## Which of the films with (100) faces comes closest to the target work function

We set out to find which of 15 films with (100) faces has a work function of 3.12 eV, within 0.07 eV, calculating the work function with PBE in GPAW for one candidate at a time. The mean nearest-neighbour distance of each candidate is known from earlier calculations and is listed in the table below.

```
candidate        crystal structure                     film  mean nearest-neighbour distance (Å)
Si3C(100)                     Fmm2                    5.1 Å                               1.8878
VWSi4(100)                    C2/m                   11.8 Å                               2.5370
RuW2Mo2(100)                     –  13 Å, Ru at the surface                               2.6142
WMo(100)                      Cmmm                   11.1 Å                               2.6841
MgZn(100)                        –   8 Å, Mg at the surface                               2.7577
TiGa3(100)                  I4/mmm                    3.8 Å                               2.6448
W2Mo3(100)                    C2/m                   19.4 Å                               2.6680
CuS2(100)                     Pnnm                   11.8 Å                               2.1552
TiSi2(100)                    Fddd                    6.0 Å                               2.4954
SrCoAgAs2(100)              P4/nmm                    8.7 Å                               2.5874
YAlGe(100)                    Cmcm                    6.1 Å                               2.7824
NiPtSi2(100)                Pmn2_1                    3.5 Å                               2.2524
TaWSi2Ge2(100)                C2/m                    8.2 Å                               2.6129
Co2SiGe(100)                  P2_1                    4.5 Å                               2.3488
Sr2LaTaAs4(100)               C2/m                   14.3 Å                               2.8029
```

Within films with (100) faces, earlier results show the mean nearest-neighbour distance and the work function moving in opposite directions for the most part, with a larger mean nearest-neighbour distance mostly meaning a smaller work function, and this informed the order of the search. Our starting point was Si3C(100), for which the calculation gave 4.84 eV. The result was too high. We therefore chose a candidate with a larger mean nearest-neighbour distance, TiSi2(100) with 2.4954 Å, and obtained 3.99 eV. Since the value lay above the target, the next candidate was MgZn(100), which has a larger mean nearest-neighbour distance of 2.7577 Å, and its calculation returned 3.49 eV. With the value above the target, we moved to Sr2LaTaAs4(100), whose mean nearest-neighbour distance of 2.8029 Å is larger, and found 1.78 eV. As that fell short of the target, YAlGe(100) followed, a crystal with a smaller mean nearest-neighbour distance (2.7824 Å), and it gave 3.48 eV. After five runs, the search closes without finding the crystal it was looking for. The rule behind the search, applied to the results so far, calls for a mean nearest-neighbour distance between 2.7824 Å and 2.8029 Å, but no candidate that remains untried lies within those bounds. Of the crystals computed, YAlGe(100) came closest, with 3.48 eV.